The target is a lattice parameter c of 5.545 Å for BaCaTi2O6 (Pm), with a tolerance of 0.008 Å. The pressure is varied, and each setting is calculated with PBEsol in GPAW. Only the values 0, 4, 8 and 12 GPa can be sampled in the calculations.

We start at 0 GPa. The result is 5.613 Å. The value so far is too high. We know that pressure usually shortens the lattice parameters. The next run therefore used 8 GPa. It gave 5.497 Å. A straight line through the last two runs reaches the target at about 4.7 GPa. The nearest available setting is 4 GPa, which gives 5.547 Å. The result is within the tolerance, so the search stops. In total we made three runs.